## Selecting from crystals that contain antimony by target effective hole mass

Target: an effective hole mass of 0.204 mₑ, within 0.020 mₑ, among 8 crystals that contain antimony. Each candidate is calculated in turn using RPBE in GPAW. Each structure had first been relaxed with PBEsol.

Earlier calculations give the following band gap for each candidate.

| candidate | band gap (eV) |
|---|---|
| Al5Ga2InSb2As6 (Pm) | 0.729 |
| Al3InSb2As2 (Pm) | 0.748 |
| ScGaSb2 (P3m1) | 0.528 |
| Al6Sb5As (Pm) | 0.825 |
| Au3SbS3 (R3c) | 1.029 |
| InAlSb2 (P3m1) | 0.575 |
| TaSbO5 (Amm2) | 1.384 |
| Au6SbAsS6 (R3) | 1.287 |

The choice is guided by earlier results for crystals that contain antimony: where the band gap is larger, the effective hole mass is mostly larger too.

First comes Au3SbS3. Its effective hole mass is 0.503 mₑ.

As the value is above the target, Al6Sb5As is chosen next for its smaller band gap of 0.825 eV. It yields 0.192 mₑ.

At 0.192 mₑ, Al6Sb5As reaches the target of 0.204 mₑ after two runs.